Among 8 crystals of space group R-3m, the workflow searches for one with a minimum direct gap of 0.523 eV within 0.070 eV. The minimum direct gap is obtained from BLYP calculations in SIESTA 5.4.2, one candidate at a time. The crystal structures used here were relaxed beforehand with PBEsol.

Each candidate's mean atomic mass is already known. The table below lists these values.

```
candidate  mean atomic mass (u)
CdPb6Se7                    136
MgPb6Se7                    130
ZnPb6Se7                    133
Al4C3                        21
TiSnO4                       38
B6O                          12
ScAlN2                       25
ZrTiO4                       34
```

Among crystals of space group R-3m, a higher mean atomic mass has mostly gone with a smaller minimum direct gap in earlier results. This trend guides the choice of candidates.

For the first candidate, B6O, the calculation gives 2.258 eV.

Since the value is too high, a candidate with a higher mean atomic mass is chosen next. This is MgPb6Se7, whose mean atomic mass is 130 u, and its result is 0.546 eV.

That meets the target of 0.523 eV within the tolerance, and the search stops after two runs.